Finding the isotropic strain that gives ZrC (rock salt) the wanted pressure

The target is a pressure of −2.9 GPa for ZrC (rock salt), within 1.0 GPa, and the setting to be found is the isotropic strain. All runs use PBE in the unnamed plane-wave code. Calculations can be run only at the following settings: -3, -2.5, -2, -1.5, -1, -0.5, +0.5, +1, +1.5, +2, +2.5 and +3 %.

At −2.5 %, the first calculation gives 19.7 GPa. So far the result is too high. It is known that compressing the lattice raises the pressure, and this points to +0.5 % as the next setting. That run gives −3.2 GPa. This meets the tolerance, and no further runs are needed. An interpolation between the runs gives about +0.461 % as the setting for exactly −2.9 GPa.